Here we have 11 crystals of space group P3m1, and we want the one whose maximum zone-centre phonon frequency without LO shift is 348 cm⁻¹, give or take 20 cm⁻¹. The maximum zone-centre phonon frequency without LO shift of each candidate gets calculated with MACE-MPA-0 in MACE 0.3.16, one after the other.

What we have to start with is the mean atomic mass of each one:

| candidate | mean atomic mass (u) |
|---|---|
| Mg3HgSe2S2 | 61.9 |
| AlGa4InN6 | 42.1 |
| VWMoC | 85.7 |
| GaIn2As2N | 77.2 |
| HfSi7C8 | 29.4 |
| YGa7P8 | 51.5 |
| Li6In5Cd | 60.7 |
| MgZn2CdTe4 | 97.2 |
| Pt7SiGe | 162.9 |
| VGeSnC | 63.6 |
| Ge7Pb | 89.5 |

We can lean on earlier results here. For crystals of space group P3m1, a higher mean atomic mass mostly comes with a lower maximum zone-centre phonon frequency without LO shift. We start with Li6In5Cd, whose maximum zone-centre phonon frequency without LO shift comes out as 294 cm⁻¹. Below the target. Next is AlGa4InN6, whose mean atomic mass is lower at 42.1 u, giving 710 cm⁻¹. The value is too high. A crystal with a higher mean atomic mass is taken next, YGa7P8 (51.5 u), and gives 361 cm⁻¹. This is the crystal that meets 348 cm⁻¹, and we stop.